This search aims to find which of 11 crystals of four elements reaches a density of 5.008 g/cm³, to within 0.060 g/cm³. The calculations use GFN1-xTB in tblite, one crystal after another.

Each candidate comes with a known mean atomic mass, collected in the table below.

```
candidate          mean atomic mass (u)
In6SbAsP4 (C2)                    84.12
AlGa2SbP4 (Amm2)                  51.51
AlGa6As5P2 (Cm)                   62.99
Si5Ge3SnC3 (P3m1)                 42.75
In6As3P2N (P3m1)                  82.47
Ga2InAsP2 (P3m1)                  65.19
Al2Ga4As5N (P3m1)                 60.12
Al3GaSbAs3 (Cm)                   62.15
AlGaIn2P4 (Pc)                    56.28
ZrTaW2S8 (Pmm2)                   74.69
Ga2InAs2P (Imm2)                  72.51
```

The choice is guided by a trend seen in earlier results for crystals of four elements: those with a higher mean atomic mass mostly have a higher density as well.

1. For ZrTaW2S8, the first crystal tried, the result is 6.958 g/cm³.
2. That is too high, so the next candidate should have a lower mean atomic mass: Si5Ge3SnC3, with 42.75 u. It gives 4.148 g/cm³.
3. Drawing a straight line through the two latest results suggests a mean atomic mass of roughly 52.53 u. The nearest remaining candidate is AlGa2SbP4, at 51.51 u, which yields 3.997 g/cm³.
4. AlGa2SbP4 breaks the rule of thumb by moving away from the target, so more than the mean atomic mass must be at work. The search continues nonetheless. Since the value is below the target, the search moves to a crystal with a higher mean atomic mass, namely Ga2InAsP2 (65.19 u), which gives 4.573 g/cm³.
5. A linear estimate places the target at a mean atomic mass of around 75.52 u, so the next candidate is Ga2InAs2P, whose mean atomic mass is 72.51 u. It gives 5.018 g/cm³.

This result is close enough to the target of 5.008 g/cm³, which makes this crystal the one sought.